Picking a crystal with a set longitudinal speed of sound from crystals of three elements

Here the task is to pick, out of 15 crystals of three elements, one whose longitudinal speed of sound is 3.876 km/s, within 0.100 km/s. Each candidate is run separately with SevenNet-l3i5 in SevenNet.

Here is the mean nearest-neighbour distance for each candidate, taken from earlier calculations:

| candidate | mean nearest-neighbour distance (Å) |
|---|---|
| Zn3PbS4 (Pm-3m) | 2.6951 |
| FeCo2Ni (P2/m) | 2.4985 |
| ZrSiC2 (P6_3mc) | 1.9935 |
| HfSnO4 (C2/m) | 2.0642 |
| Ga2Co3Sn2 (Cm) | 2.4867 |
| MgRuN2 (R3m) | 1.9307 |
| Lu2Si2O7 (C2/m) | 1.7447 |
| PdPtGe2 (Pmn2_1) | 2.5076 |
| Zn2TeSe (P3m1) | 2.5429 |
| MnFePt6 (P4/mmm) | 2.7471 |
| Si2Ge3Sn (Imm2) | 2.4610 |
| CoNiRu2 (Cm) | 2.5092 |
| Sc2CdTe4 (I-4) | 2.8185 |
| Zr2HfN3 (C2/m) | 2.2613 |
| BaGeO3 (cubic perovskite) | 2.1591 |

For crystals of three elements, earlier results suggest that a larger mean nearest-neighbour distance usually comes with a lower longitudinal speed of sound, so the choice follows that trend.

A first run on Sc2CdTe4 yields 2.657 km/s.

That is too low, so a crystal with a smaller mean nearest-neighbour distance comes next: Ga2Co3Sn2, whose mean nearest-neighbour distance is 2.4867 Å. It gives 4.666 km/s.

From a linear estimate, the target should be near a mean nearest-neighbour distance of 2.6172 Å. Among the remaining crystals, Zn2TeSe (2.5429 Å) is closest and gives 3.815 km/s.

This crystal matches 3.876 km/s within tolerance, which ends the search.